## The biaxial strain in the (100) plane at which Al2NiCu (P4/mmm) reaches a target in-plane stress

The aim is to find the biaxial strain in the (100) plane that brings the in-plane stress of Al2NiCu (P4/mmm) to −1.246 GPa within 0.200 GPa. We calculate this with PBEsol in VASP 6.6.1. We compute this quantity only at -1, -0.5, +0.5 and +1 %.

The search begins at +0.5 %, which yields 0.934 GPa. Because more stretching needs more tensile stress and the present value is too high, we choose −1 % as the next setting. It gives −1.143 GPa. This result lies within the tolerance, and the search ends.